This page records a search among 15 films that contain selenium for an electron affinity of 3.8 eV (tolerance 0.1 eV). Each candidate was calculated individually with HSE06 as implemented in VASP 6.6.1. Before these calculations, all structures were relaxed with PBEsol. Values of the band gap from earlier calculations are available for all candidates and are shown in the table.

```
candidate	crystal structure	film	band gap (eV)
Pb4Se3S(110)	P4/mmm	15.1 Å	1.16
Te5Se(100)	C2	17.6 Å	0.86
ZnCdSe2(010)	Cm	6.2 Å	2.92
ZrHfSe4(100)	I-4m2	7.9 Å	1.09
Zn2Hg2SeS3(11-20)	–	8 Å, Se at the surface	2.38
ZnCd3Se2S2(010)	Cm	10.3 Å	2.73
Si3SeO5(110)	–	11 Å, Se at the surface	3.71
Zn2CdSe2S(11-20)	P3m1	10.1 Å	2.79
Pb4TeSe2S(110)	P4mm	6.1 Å	1.62
PbSe(001)	rock salt	12.3 Å	1.35
SnSeS(110)	I4_1md	10.6 Å	1.33
Li2Se(111)	antifluorite	6.9 Å	4.01
SnPbSeS(11-20)	R3m	6.3 Å	0.62
BeSe(110)	zinc blende	3.6 Å	4.41
ZrSe2(100)	P2_1/c	12.8 Å	0.96
```

Within films that contain selenium, the band gap and the electron affinity have mostly moved in opposite directions in earlier results, those with a larger band gap having a smaller electron affinity. The next candidate is chosen accordingly. The value obtained for SnSeS(110), the starting candidate, is 5.0 eV. To lower the result, a candidate with a larger band gap is needed. Zn2CdSe2S(11-20), at 2.79 eV, gives 3.6 eV. Linear estimate from the last two results: a band gap of about 2.58 eV. The closest remaining candidate is ZnCd3Se2S2(010), at 2.73 eV. It gives 3.8 eV. This crystal meets the target within the tolerance and is the one sought.